## The band gap of Al2O3 (R-3c) as a function of biaxial strain in the (0001) plane

Calculations with PBE in VASP are used to find the biaxial strain in the (0001) plane at which the band gap of Al2O3 (R-3c) comes to 5.856 eV, to within 0.040 eV. Calculations are available only at -1.6, -0.8, 0, +0.8 and +1.6 %.

The search begins at −1.6 %, where the result is 6.151 eV. A value that is too high at the very edge of the range leaves only one direction open. Accordingly, −0.8 % is tried next, with a result of 6.016 eV. A straight line through the two most recent results suggests the target near +0.15 %. The closest available setting is at 0 %, and there the value is 5.853 eV. The result meets the target of 5.856 eV within the tolerance, so the search stops after three runs.